This memo records a search for the biaxial strain in the (001) plane at which Mn2CoNi (P2/m) has a volume per atom of 10.83 Å³, within 0.03 Å³, using SevenNet-0 in SevenNet 0.13.0. Runs are available only at the following settings: -2.4, -1.2, 0, +1.2 and +2.4 %.

Run 1 at 0 %: 10.65 Å³.

Stretching a crystal usually gives it more volume. With the value too low, this points to +1.2 % as the next setting. Result: 10.81 Å³. This satisfies the tolerance, so no further runs are needed. Total: two runs.